The goal is to find the biaxial strain in its plane at which the film height of SiGeSn2Se8 (single layer) comes to 3.06 Å, give or take 0.01 Å. The tool for this is PBE, run in GPAW. Runs were possible at a fixed set of values, namely 0, +1.2, +2.4 and +4.8 %.

At 0 %, the first calculation yields 3.13 Å. The first run sat at one end of the range of settings, and its result came out too high. That leaves settings on one side only. The next run, at +1.2 %, gives 3.10 Å. A linear estimate from the last two runs puts the target near +2.8 %. We run at +2.4 %, the nearest setting. The result is 3.07 Å. This meets the target closely enough, and the search ends.